**Searching crystals that contain gallium for a target effective electron mass**

Search over 11 crystals that contain gallium for an effective electron mass of 0.454 mₑ within 0.010 mₑ. Method: PBEsol in GPAW, one candidate per run.

The table lists the band gap of every candidate, as known from earlier calculations.

```
candidate           band gap (eV)
ScAlGaN3 (P3m1)             1.320
Zn2GaAgSe4 (I-42m)          0.691
GaIn3S6 (R3)                0.415
AlGa3TeSeS2 (P1)            1.284
AlGaInAs3 (Fdd2)            0.518
Al2GaSbAs2 (I-4m2)          0.915
Li4AlGa3C4 (P-43m)          1.069
GaAg2BTe4 (I-4)             0.771
Ga2SiSe (I-42d)             0.920
Al2Ga3Sb3As2 (Cm)           0.358
LiGaSeS (Pmn2_1)            0.705
```

Earlier results for crystals that contain gallium show that those with a larger band gap mostly have a larger effective electron mass. This guides the choice.

First: GaIn3S6, giving 0.072 mₑ. Too low. Next is AlGa3TeSeS2, whose band gap is larger (1.284 eV). Result: 0.357 mₑ. Below the target, so a larger band gap is needed: ScAlGaN3, at 1.320 eV, gives 0.455 mₑ. The result meets 0.454 mₑ within the tolerance, and this crystal is the one looked for.